Which pressure brings the lattice parameter a of HgTe (zinc blende) to 6.3685 Å, within 0.0080 Å? Calculations with WC, done in ABINIT 10.8.3, settle this. The available settings are 0, 1, 2 and 4 GPa. No other setting can be run.

First run at 0 GPa. Result: 6.5318 Å. The value is too high. We know that pressure usually shortens the lattice parameters. So we move to 1 GPa. The result is 6.4828 Å.

A linear estimate from the last two runs gives about 3.3 GPa. The run is made at 4 GPa, the nearest setting. Result: 6.3643 Å. This is close enough. The search stops.